Which of 15 crystals of space group R-3m has a density of 2.757 g/cm³, within 0.200 g/cm³, is settled here by calculating the candidates one after another with PET-OMat-S in UPET.

Already known for all candidates, the mean atomic mass is collected in the table below.

```json
[
  {"candidate": "Al8Si5B", "mean atomic mass (u)": 26.22},
  {"candidate": "LiAuBr2", "mean atomic mass (u)": 90.93},
  {"candidate": "Li2TaCo3O8", "mean atomic mass (u)": 35.69},
  {"candidate": "Al4In", "mean atomic mass (u)": 44.55},
  {"candidate": "MgTi", "mean atomic mass (u)": 36.09},
  {"candidate": "Li2BrCl", "mean atomic mass (u)": 32.31},
  {"candidate": "AlCu2Ag", "mean atomic mass (u)": 65.49},
  {"candidate": "LaScAl2N4", "mean atomic mass (u)": 36.73},
  {"candidate": "NaN3", "mean atomic mass (u)": 16.25},
  {"candidate": "B", "mean atomic mass (u)": 10.81},
  {"candidate": "Mg3ZnC4N8", "mean atomic mass (u)": 18.65},
  {"candidate": "NaInTe2", "mean atomic mass (u)": 98.25},
  {"candidate": "Mn4GeTe5", "mean atomic mass (u)": 93.04},
  {"candidate": "K3Au3Sb2", "mean atomic mass (u)": 118.97},
  {"candidate": "Li3PdOs3O8", "mean atomic mass (u)": 55.06}
]
```

Within crystals of space group R-3m, earlier results show that the density is mostly higher where the mean atomic mass is higher. This tendency guides the selection.

A first calculation for AlCu2Ag yields 7.778 g/cm³. The result is too high, so the next candidate should have a lower mean atomic mass: B, at 10.81 u, which gives 2.483 g/cm³. Linear estimation from the last two results gives a mean atomic mass of about 13.64 u. Of the remaining crystals, NaN3, at 16.25 u, lies nearest, and it yields 1.775 g/cm³. Against the rule of thumb, NaN3 lands further from the target, which shows that mean atomic mass alone does not decide the outcome. The search goes on. To bring the value up, the next candidate is Li2BrCl, whose mean atomic mass is higher at 32.31 u. The result is 2.831 g/cm³. Here the tolerance is met, and this crystal is the one that was looked for.